## The effective electron mass across crystals that contain silicon: locating a target value

The target is an effective electron mass of 0.732 mₑ ± 0.020 mₑ. Among 10 crystals that contain silicon, candidates are calculated one by one using PBE (VASP).

Earlier calculations give the band gap of each candidate:

| candidate | structure | band gap (eV) |
|---|---|---|
| HfSi2SnO8 | P-1 | 2.6 |
| Si3Ge | P-3m1 | 0.4 |
| Zr3Si2GeN8 | C2 | 1.7 |
| Mg2SiSnO6 | Cm | 2.4 |
| SiGeO4 | P321 | 3.7 |
| Zr3Si3N8 | Imm2 | 1.0 |
| TiSiC2 | P-4m2 | 0.4 |
| HfSiGeSnO8 | P-1 | 1.9 |
| MgIn2SiO6 | P-6m2 | 0.3 |
| Zr2HfSiO8 | I-42m | 4.0 |

Previous results for crystals that contain silicon establish a tendency for the effective electron mass to be larger where the band gap is larger. The search makes use of this.

The first candidate, Si3Ge, gives an effective electron mass of 0.296 mₑ.

The value falls short of the target. Zr3Si2GeN8, whose band gap is larger at 1.7 eV, is calculated next. It gives 0.720 mₑ.

This crystal is therefore identified as the one sought, and no further candidates are examined.